Among 12 films with (010) faces, which one has an electron affinity of 2.3 eV? The tolerance is 0.1 eV. Candidates are calculated one after another with WC in SIESTA 5.4.2. Structural relaxation was done separately, using PBEsol. The candidates and their band gaps, known from earlier calculations, are shown in the table below.

| candidate | crystal structure | film | band gap (eV) |
|---|---|---|---|
| Li4SiGeO6(010) | Cm | 4.7 Å | 4.1 |
| ZnSb(010) | Pbca | 7.7 Å | 0.6 |
| Ge5Sn(010) | Imm2 | 6.2 Å, H-capped | 0.7 |
| Ga4Se5S(010) | – | 12 Å, S at the surface | 1.3 |
| ZnCd3Se3S(010) | Cm | 6.2 Å | 2.1 |
| La2ScInO6(010) | P2_1/c | 5.9 Å | 2.9 |
| Ti2N2O(010) | Cmc2_1 | 9.0 Å | 2.2 |
| CdSbS2Br(010) | C2/m | 5.9 Å | 1.0 |
| ZnCdHgTe3(010) | Imm2 | 9.0 Å | 1.4 |
| ZrTiO4(010) | P2_1/m | 7.2 Å | 3.2 |
| LaY2ScO6(010) | – | 8 Å, Sc at the surface | 3.0 |
| AlIn2As3(010) | Imm2 | 6.3 Å | 0.4 |

Earlier results for films with (010) faces show that those with a larger band gap mostly have a smaller electron affinity. This trend guides the choice of candidates.

The first candidate is Ge5Sn(010). Its electron affinity comes out as 3.6 eV. The result exceeds the target. So we choose Ti2N2O(010), whose band gap is larger at 2.2 eV. Its result is 2.3 eV. The tolerance is met by this crystal. The search took two runs in total.